We want the share of Mg replaced by Zn at which MgO (rock salt) has a volume per atom of 9.52 Å³, within 0.02 Å³. To find it, runs are made with PET-MAD-S 1.6+D3(BJ) in UPET. Calculations can be run only at the following settings: 0, 25, 50, 75 and 100 %.

Starting at 25 %, we obtain 9.25 Å³. The result falls short of the target, but it does not tell us which way to go. A second run at 50 % gives 9.39 Å³. A straight line through the last two runs reaches the target at about 73 %. The nearest available setting is 75 %, which gives 9.51 Å³. Since this is close enough to 9.52 Å³, the search ends at this point.